At what share of Nb replaced by V does the lattice parameter c of TaNbC (P3m1) reach 4.9442 Å, to within 0.0020 Å? We answer this with r2SCAN calculations in VASP. Since calculations could be done at 0, 11.11, 16.67 and 25 % only, the question must be answered among these values.

We begin at 0 % and obtain 4.9631 Å. The first run used a setting at the end of the available range, and its result was too high. Only settings on one side therefore remain, and the next to try is 16.67 %, which gives 4.9316 Å. From a straight line through the two latest points, the target should lie at roughly 10.0 %. A run at 11.11 %, the nearest setting to this, yields 4.9440 Å. We have thus reached 4.9442 Å within the tolerance, and the search finishes here.